Here, 14 crystals that contain scandium are candidates. One of them should have a bulk modulus of 231.5 GPa, within 7.0 GPa. The candidates are calculated one by one with r2SCAN, using the unnamed plane-wave code.

Values of formation energy from earlier calculations are available for all candidates. They are shown here.

| candidate | structure | formation energy (eV/atom) |
|---|---|---|
| Y2Sc3InN6 | C2/m | -1.69 |
| ScAlO3 | R3c | -3.54 |
| ScInTe2 | R-3m | -1.01 |
| ScGa2InO6 | P-3m1 | -2.47 |
| Y2Sc5InN8 | P4/mmm | -1.78 |
| Sc5GaN6 | P-3m1 | -1.85 |
| Th3Sc | Cu3Au type | 0.04 |
| YSc3InN5 | I4mm | -1.63 |
| ScAl2GaSb4 | P4/mmm | -0.19 |
| NaScZn4P4 | P2/m | -0.66 |
| ScAl3O6 | R3 | -3.40 |
| Sc2InCo | P4/mmm | -0.49 |
| ScAlN2 | P4/mmm | -1.62 |
| YScInN3 | P3m1 | -1.33 |

The choice is guided by earlier results for crystals that contain scandium. In these, a higher formation energy mostly went with a lower bulk modulus. For Y2Sc3InN6, taken first, a bulk modulus of 188.9 GPa is found. The result is too low. A lower formation energy is therefore sought. ScGa2InO6 is chosen (-2.47 eV/atom), and it gives 200.6 GPa. The value is too low. The next candidate, ScAl3O6, has a lower formation energy (-3.40 eV/atom). For it, 228.5 GPa is obtained. This crystal meets the requirement. The search is finished after three runs.